Finding the biaxial strain in the (100) plane at which Cu3Au7 (C2) reaches the wanted in-plane stress

At which biaxial strain in the (100) plane does the in-plane stress of Cu3Au7 (C2) come to 2.759 GPa, within 0.300 GPa? We answer this with PBE calculations in VASP. At present, runs can be done only at -3, -1.5, +1.5 and +3 %.

The first run, at -1.5 %, gives -1.248 GPa. The value so far is too low. Since more stretching needs more tensile stress, the next run used +3 %, which gave 2.818 GPa. With 2.818 GPa at +3 %, the target is met after two runs.